## Selecting crystals that contain magnesium by their basal-plane lattice thermal conductivity at 300 K: a worked example

The question is which of 12 crystals that contain magnesium reaches a basal-plane lattice thermal conductivity at 300 K of 4.29 W/(m K), to within 1.00 W/(m K). Each candidate is calculated separately with PET-OMat-S, using UPET. From earlier calculations, the Debye temperature of every candidate is already known:

```
candidate    structure  elastic Debye temperature (K)
MgZn2SeS2        I-4m2                            314
MgGeO3             R-3                            668
MgCdHgTe3         P3m1                            153
MgS           wurtzite                            348
MgHgTe2          I-42d                            151
MgZn2SeS2         P3m1                            306
NaMgAs          P4/nmm                            298
CsMg4P3         P4/mmm                            298
MgCd5Te4Se2       P3m1                            166
MgGeN2           I-42d                            625
MgSiO3             R-3                            898
Mg2ZnCdS4         P3m1                            299
```

Earlier results for crystals that contain magnesium show that those with a higher Debye temperature mostly have a higher basal-plane lattice thermal conductivity at 300 K. This rule guides the choice of the next candidate.

Candidate 1 is MgGeO3, with a calculated basal-plane lattice thermal conductivity at 300 K of 13.26 W/(m K). The value exceeds the target, so a crystal with a lower Debye temperature comes next. For MgGeN2, with 625 K, the result is 52.23 W/(m K). MgGeN2 gives a result further from the target, although the rule of thumb suggested otherwise. Other factors besides the Debye temperature play a role. The search continues. To lower the result, we choose a lower Debye temperature. The candidate MgHgTe2 (151 K) gives 1.14 W/(m K). From the last two results, a straight line points to a Debye temperature near 180 K. MgCd5Te4Se2 is nearest among those left, with 166 K, and gives 3.28 W/(m K). The value is short of the target, so a crystal with a higher Debye temperature comes next. For CsMg4P3, with 298 K, the result is 4.20 W/(m K). This crystal meets the target of 4.29 W/(m K) within the tolerance. The search ends here, after five runs.